Goal: among 13 crystals that contain phosphorus, find one with a band gap of 0.783 eV (tolerance 0.070 eV). Each candidate is calculated separately in Quantum ESPRESSO at the PBE+D3(BJ) level. Structures used here were first relaxed at the PBEsol level.

Known mean atomic masses of the candidates:

```
candidate    structure  mean atomic mass (u)
Na6AsPS8           P-4                  31.3
Li4PCl            R-3m                  15.7
Na3PS4         P-42_1c                  28.5
Ca6SbPN2        P4/mmm                  42.1
Ga3As2P             Cm                  65.0
GaIn3P4          P-43m                  67.3
AlGaIn2As3P       Pmm2                  72.8
GaInP2           P-4m2                  61.6
Mg6SbPN2        P4/mmm                  32.7
AlIn5As2P4          Cm                  72.9
In5As4P          I-4m2                  90.5
Sr6SbPN2        P4/mmm                  70.6
In2PN             P3m1                  68.7
```

Earlier results for crystals that contain phosphorus show that those with a higher mean atomic mass mostly have a smaller band gap. This guides the choice.

Beginning with In5As4P gives 0.000 eV.

The result is below target. Next comes Ga3As2P, whose mean atomic mass is lower at 65.0 u, and it gives 0.874 eV.

By a straight-line estimate the target lies at a mean atomic mass of about 67.7 u. Next is GaIn3P4 (67.3 u), the closest left: 0.840 eV.

This is the crystal that was looked for, so the search stops here.